**Finding a crystal with a given effective hole mass among crystals of four elements**

Here it is shown how one of 11 crystals of four elements can be found with an effective hole mass within 0.030 mₑ of 0.765 mₑ. Each calculation is made with PBE in CP2K 2026.2 and covers a single candidate. For the relaxation of the crystal structures, which was done before these calculations, PBEsol had been used.

Before the search is started, the known values of minimum direct gap for the candidates are listed, taken from earlier calculations.

```
candidate   structure  minimum direct gap (eV)
Al2In5As6P       Imm2                    0.310
BaSc2TiO6        Imm2                    2.995
MgZn4Cd3O8         Pm                    0.390
MgSc2ZrO6      P2_1/c                    4.100
Ga3InB2N6        P3m1                    0.925
LaScAl2O6       Fm-3m                    1.756
Sc4ZnCdO8       F-43m                    3.143
NaLiIn2Se4        I-4                    1.578
La2ScAlO6      P4/mmm                    2.799
Y6ScGaN8         P2/m                    0.306
BaHfIn2O6      P4/mmm                    1.782
```

For crystals of four elements, the minimum direct gap and the effective hole mass have mostly risen together in earlier results: a larger minimum direct gap went with a larger effective hole mass. The next candidate is chosen on this basis.

1. To begin with, the effective hole mass of Al2In5As6P is calculated. It is 0.070 mₑ.
2. A larger minimum direct gap should bring the value up, so La2ScAlO6 is chosen, with 2.799 eV. Its result is 0.762 mₑ.

This crystal is therefore the one that was looked for, and the search is complete.